**Solution: picking one of the crystals of space group Pmc2_1 with a set band gap**

Problem: which of 10 crystals of space group Pmc2_1 has a band gap of 3.004 eV, within 0.100 eV? The band gap is calculated with PBEsol in Quantum ESPRESSO, one candidate at a time. From earlier calculations, the candidates have the mean nearest-neighbour distances shown in the table.

```
candidate,mean nearest-neighbour distance (Å)
AgAuHg2Te2I2,2.72
FePtB2,1.98
HgCdTe2,2.82
NiPtGe2,2.39
CoNiSiGe,2.28
Ni2SiGe,2.29
Cd2TeSe,2.69
GaAlN2,1.90
ZnGeO2,1.89
TiSiO4,1.68
```

Earlier results for crystals of space group Pmc2_1 show that those with a larger mean nearest-neighbour distance mostly have a smaller band gap. This guides the choice of the next candidate. For TiSiO4, the first candidate, the calculation gives 3.748 eV. The result lies above the target, so GaAlN2, whose mean nearest-neighbour distance is larger at 1.90 Å, is tried. It gives 2.974 eV. That matches the target of 3.004 eV, and the search stops after two runs.